Picking one of the crystals that contain zinc by its band gap

The goal is a band gap of 0.95 eV, within 0.20 eV. The candidates are 15 crystals that contain zinc. We calculate them one after the other with HSE06@PBE, using GPAW. The structures used here come from an earlier relaxation with PBE, which is another method.

The mean atomic mass of each candidate is already known. It is listed below.

| candidate | structure | mean atomic mass (u) |
|---|---|---|
| MgZn2O3 | C222 | 34 |
| Mg3ZnO4 | Imm2 | 25 |
| ZnCdHg2S4 | Cm | 88 |
| ZnF2 | fluorite | 34 |
| Mg2Zn2TeSe3 | Cm | 68 |
| Zn7HgSe8 | Pm | 81 |
| MgZn5Hg2Te8 | P3m1 | 111 |
| Zn3CdSe4 | Pmm2 | 78 |
| ZnIn4HgS8 | F-43m | 70 |
| ZnCdC2O6 | R-3 | 30 |
| Zn3Al2GaTl3O12 | Cm | 54 |
| MgZnO2 | Cmmm | 30 |
| MgZn3Sn2Se3S3 | P31m | 66 |
| MgZn2O3 | I-4m2 | 34 |
| CaZnF4 | I4_1/a | 30 |

Earlier results for crystals that contain zinc show a pattern. Those with a higher mean atomic mass mostly have a smaller band gap. This guides our choice.

For Mg3ZnO4, the first candidate, the band gap is 4.11 eV. Too high. We move to a higher mean atomic mass and choose Mg2Zn2TeSe3, whose mean atomic mass is 68 u. The result is 2.24 eV. A linear estimate from the last two results gives a mean atomic mass of about 98 u. Among the crystals left, ZnCdHg2S4 is nearest, at 88 u. It gives 1.22 eV. This is too high. So we pick a crystal with a higher mean atomic mass: MgZn5Hg2Te8, with 111 u. It gives 1.03 eV. For MgZn5Hg2Te8 we get 1.03 eV. This is close enough to 0.95 eV, so we stop here.